At what pressure does the mean nearest-neighbour distance of Sr3SiSe (P3m1) reach 3.0958 Å, to within 0.0030 Å? We answer this with calculations using PBE in the unnamed plane-wave code. The choice is restricted to 0, 1, 2 and 4 GPa, since these are the only settings at which a run can be made.

Starting at 0 GPa, we find 3.1190 Å.
So far the value is too high. Physics gives a clear hint here: pressure usually brings the atoms closer together. Following that hint, we move to 2 GPa and obtain 3.0968 Å.
The run at 2 GPa, with 3.0968 Å, meets the target, and we stop after two runs.